Dependence of the minimum direct gap of ZrHf2O6 (P-3m1) on pressure

For ZrHf2O6 (P-3m1), the pressure was sought at which the minimum direct gap equals 3.812 eV to within 0.010 eV, using VASP with PBE+rVV10L. These calculations start from structures relaxed with a different method, PBEsol. Calculations are available only at 0, 2.5, 5 and 10 GPa.

Starting at 0 GPa gave 3.731 eV. A value that was too low was obtained with the first run, which used an extreme setting. Settings on one side only are left to be tried. 5 GPa was run next and yielded 3.789 eV. The step was too small. A run further along, at 10 GPa, resulted in 3.844 eV. It was found that 3.812 eV falls between the results for 5 GPa and 10 GPa, which are neighbouring settings, while neither result is within the tolerance. The search was therefore ended without a match. 5 GPa is the closest, at 3.789 eV. A linear estimate places the target at about 7.1 GPa.

The following table collects every run described in this section, ordered as they were made.

```json
[
  {"pressure (GPa)": 0, "minimum direct gap (eV)": 3.731},
  {"pressure (GPa)": 5, "minimum direct gap (eV)": 3.789},
  {"pressure (GPa)": 10, "minimum direct gap (eV)": 3.844}
]
```